Mean nearest-neighbour distance of MgZnSeS (R3m) versus thickness of a film with (11-20) faces: search for a target value

Target: a mean nearest-neighbour distance of 2.369 Å for MgZnSeS (R3m), within 0.003 Å. The thickness of a film with (11-20) faces is varied, and each run is calculated with PBEsol in VASP 6.6.1. The available settings are limited to 4, 6, 8 and 10 Å.

We start at 4 Å and obtain 2.318 Å. With the value of the first run too low at the extreme setting, the search can proceed in one direction only. It continues with 8 Å, giving 2.358 Å. The step was too small. Going further, to 10 Å, gives 2.370 Å. The result is within tolerance, which ends the search after three runs.